Target: a mean nearest-neighbour distance of 2.5444 Å within 0.0300 Å. Candidates: 11 crystals that contain silicon. Calculations: PBE+D3(BJ), CP2K, one at a time.

The mean atomic mass of each candidate is already known:

```json
[
  {"candidate": "ZnSiO3", "structure": "R-3", "mean atomic mass (u)": 28},
  {"candidate": "CaSi", "structure": "NiAs type", "mean atomic mass (u)": 34},
  {"candidate": "SiGe4Sn3", "structure": "P3m1", "mean atomic mass (u)": 84},
  {"candidate": "SiGe3", "structure": "P3m1", "mean atomic mass (u)": 61},
  {"candidate": "SiC", "structure": "R3m", "mean atomic mass (u)": 20},
  {"candidate": "Si5GeSnC5", "structure": "Pm", "mean atomic mass (u)": 33},
  {"candidate": "SiS2", "structure": "Ibam", "mean atomic mass (u)": 31},
  {"candidate": "Ca6SiGeO2", "structure": "Imm2", "mean atomic mass (u)": 37},
  {"candidate": "SiGeO4", "structure": "I4_1md", "mean atomic mass (u)": 27},
  {"candidate": "MgZn3Si4N8", "structure": "P1", "mean atomic mass (u)": 28},
  {"candidate": "Si3Ge2SnN8", "structure": "Pm", "mean atomic mass (u)": 33}
]
```

Earlier results for crystals that contain silicon show that those with a higher mean atomic mass mostly have a larger mean nearest-neighbour distance. This guides the choice among the candidates.

First candidate: ZnSiO3, with a mean nearest-neighbour distance of 1.8247 Å. Below the target, so the choice moves to a higher mean atomic mass. SiGe3 (61 u) gives 2.4276 Å. The result falls short of the target. Next: SiGe4Sn3, whose mean atomic mass is higher (84 u). Result: 2.5487 Å. This meets the target of 2.5444 Å, so the search ends with this crystal.